At which thickness of a film with (001) faces does the band gap of NaH (rock salt) reach 3.459 eV, within 0.009 eV? I answer this question with PBEsol calculations in PySCF. The geometries were fixed in advance by a relaxation with r2SCAN, and these calculations used them as they were. The settings at which I am able to carry out runs are 7.2, 9.6, 11.9 and 14.3 Å.

The first run, at 9.6 Å, gives 3.424 eV.

The value is too low. With only one run I cannot tell in which direction to move, so I try 14.3 Å next and obtain 3.519 eV.

With the target caught between 9.6 Å and 14.3 Å, the next run is at 11.9 Å, which gives 3.465 eV.

This is within the tolerance, so the search ends here.

Here, in the order in which I made them, are all the runs discussed so far.

```
thickness (Å)  band gap (eV)
9.6                    3.424
14.3                   3.519
11.9                   3.465
```